**Dependence of the effective hole mass of Si4GeSnO12 (C2) on biaxial strain in the (001) plane**

The biaxial strain in the (001) plane at which the effective hole mass of Si4GeSnO12 (C2) reaches 3.031 mₑ, within 0.008 mₑ, is sought by calculations with PBE in GPAW. No settings other than -2, -1, 0 and +1 % can be used for runs.

A value of 3.083 mₑ results from the initial run at 0 %. A second run at +1 % is needed, because the first value is too high and one run gives no direction. It yields 3.146 mₑ. From a straight line through the two most recent results, the target is expected near -0.8 %. At -1 %, the closest available setting, 3.030 mₑ is obtained. With this, 3.031 mₑ is reached within the tolerance, and no further setting is tried.